The task is to identify which of 9 crystals of space group R3m has an elastic constant C12 within 0.7 GPa of 22.7 GPa, calculating the elastic constant C12 with PBE in GPAW 26.7.0 for one candidate at a time.

The table below lists the mean nearest-neighbour distance of every candidate, taken from earlier calculations.

| candidate | mean nearest-neighbour distance (Å) |
|---|---|
| Ga2CS | 2.11 |
| SnPbTe3 | 3.05 |
| Sr2ClF3 | 2.53 |
| Al2SbAs | 2.54 |
| Zn2TeSe | 2.53 |
| Na2Li2SeS | 2.71 |
| Si3Sn | 2.43 |
| LiGaAsI | 2.58 |
| Cu3AgSO | 1.98 |

Earlier results for crystals of space group R3m show that those with a larger mean nearest-neighbour distance mostly have a lower elastic constant C12. This guides the choice of candidates.

First, Cu3AgSO is calculated. Its elastic constant C12 is 39.9 GPa.

To bring the value down, Si3Sn is chosen for its larger mean nearest-neighbour distance of 2.43 Å. It yields 37.0 GPa.

Since the value is above the target, the next candidate has a larger mean nearest-neighbour distance: Na2Li2SeS at 2.71 Å, giving 22.9 GPa.

With this result the crystal in question is found, after three runs.